At which biaxial strain in the (100) plane does the mean nearest-neighbour distance of ZrPtS4 (P2/m) reach 2.434 Å, within 0.001 Å? We answer this with calculations using PBE+D3(BJ) in VASP 6.6.1. The calculations can be done only at -4.5, -3, -1.5 and 0 %.

We start at 0 %. The result is 2.449 Å. The last result was too high. The next step follows from the fact that stretching a crystal usually moves its atoms apart. We therefore try -1.5 %. The run gives 2.444 Å. By a straight line through the last two points, the target lies at about -4.5 %. We run at -4.5 %, the nearest setting. This gives 2.434 Å. The value lies within the tolerance. We stop after three runs.